### Screening of films with (010) faces that contain oxygen for a set electron affinity

Here, 9 films with (010) faces that contain oxygen are candidates, and the task is to find one whose electron affinity is 6.259 eV, within 0.200 eV. Electron affinity is calculated for each in turn with PBE in CP2K.

Each candidate's band gap, known from earlier calculations, is given in the following table.

```
candidate,crystal structure,film,band gap (eV)
Li3Zn2SbO6(010),C2/m,13.7 Å,2.270
ZrO2(010),P2_1/c,5.2 Å,2.318
LaLuO3(010),P2_1/m,3.8 Å,2.910
ZrHf2TiO8(010),Cmm2,10.2 Å,1.458
GeSnO4(010),P2_1/c,7.0 Å,1.551
TiO2(010),Pnma,7.5 Å,3.215
Si2N2O(010),Cmc2_1,11.1 Å,3.379
ZrGeO4(010),Cmmm,13.5 Å,1.109
VInO4(010),P2/c,11.5 Å,1.635
```

In earlier results for films with (010) faces that contain oxygen, crystals with a larger band gap mostly show a smaller electron affinity, and the candidates are chosen accordingly.

First, Si2N2O(010) is calculated, giving 3.399 eV. Too low. Next comes Li3Zn2SbO6(010), whose band gap is smaller at 2.270 eV, and it gives 3.462 eV. Since the result is too low, ZrHf2TiO8(010) is chosen for its smaller band gap (1.458 eV). It gives 5.502 eV. From a linear estimate through the last two results, the target lies near a band gap of 1.157 eV. The closest remaining candidate is ZrGeO4(010), at 1.109 eV, giving 6.326 eV. The search is complete, since this crystal's result is within the tolerance.